I searched 16 crystals that contain iridium for a density of states near the Fermi level of 0.671 states/eV per atom, allowing 0.040 states/eV per atom either way, calculating one candidate at a time with TPSS in VASP 6.6.1. Before these calculations, the crystal structures were relaxed with PBEsol.

The table below gives the known mean atomic mass of every candidate.

| candidate | structure | mean atomic mass (u) |
|---|---|---|
| MnAl5Co2PtIr | Pm | 69.5 |
| Co2RhIr | Cm | 103.2 |
| GaCu2Ir | Heusler | 97.3 |
| Al4CoCu2Ir | P4mm | 60.8 |
| IrMo | Pmma | 144.1 |
| IrO2 | rutile | 74.7 |
| CaIr2 | cubic Laves | 141.5 |
| CdCoIrSi | P4mm | 97.9 |
| Cu2AgIr | C2/m | 106.8 |
| Nb2NiIrSi2 | R-3m | 82.1 |
| PtIrMo6 | Pm-3 | 120.4 |
| AlIr2Si2 | P-3m1 | 93.5 |
| CoIr | R-3m | 125.6 |
| AgIrRu2 | C2/m | 125.6 |
| IrRu5 | P-6m2 | 116.3 |
| TiIrO4 | Cmmm | 50.7 |

For crystals that contain iridium, the earlier data suggest a pattern: the mean atomic mass and the density of states near the Fermi level mostly rise together. So when I needed a higher density of states near the Fermi level, I looked at candidates with a higher mean atomic mass.

I started with MnAl5Co2PtIr, whose density of states near the Fermi level came out as 0.372 states/eV per atom.

Too low. I picked AlIr2Si2 next, with a higher mean atomic mass of 93.5 u, and obtained 0.209 states/eV per atom.

The result for AlIr2Si2 moved away from the target, against the rule of thumb, so the mean atomic mass is not all that counts here. I carried on with the search regardless. Since the result was too low, the next candidate needed a higher mean atomic mass. I chose AgIrRu2, with 125.6 u, and got 1.321 states/eV per atom.

From a linear estimate through the last two results, the target lies near a mean atomic mass of 106.8 u. The closest remaining candidate is Cu2AgIr, at 106.8 u. It gave 0.658 states/eV per atom.

That matches the target of 0.671 states/eV per atom within the tolerance, which makes this crystal the one sought. The search took four runs.